### Minimum direct gap of ScAlGaN3 (P3m1) as a function of shear strain between [0001] and [11-20]

Calculations with LDA in SIESTA 5.4.2 were used to find the shear strain between [0001] and [11-20] giving ScAlGaN3 (P3m1) a minimum direct gap of 1.93 eV, within 0.01 eV. The set of settings was fixed in advance at 0, +1.8, +3.6 and +5.4 %, so runs could be made at these values only.

The first run, at 0 %, gave 1.97 eV. With the first run already at the end of the available settings and its result too high, only one side was left to search. The run at +1.8 % followed and gave 1.91 eV. The search stopped here with no setting inside the tolerance. The target, 1.93 eV, lay between the results of the adjacent settings 0 % and +1.8 %, and neither was within the tolerance. Of the two, +1.8 % was closer, with 1.91 eV. A straight line between the results met the target at about +1.2 %.